# Finding the share of Se replaced by S that gives GeSnSe4 (single layer) a chosen band gap

We ask at which share of Se replaced by S the band gap of GeSnSe4 (single layer) reaches 1.400 eV, within 0.040 eV, and answer with LAK calculations in VASP. PBEsol supplies the relaxed structures on which these calculations rest. We restrict the search to 0, 37.5, 50, 87.5 and 100 %, since these are the only settings at which a run is possible.

We begin at 50 %, which gives 0.924 eV. Too low. With only one run we lack a direction, so we calculate at 100 % and find 1.583 eV. A straight line through the last two runs reaches the target at about 86 %. The nearest available setting is 87.5 %, which gives 1.415 eV. This is within the tolerance, so the search stops here.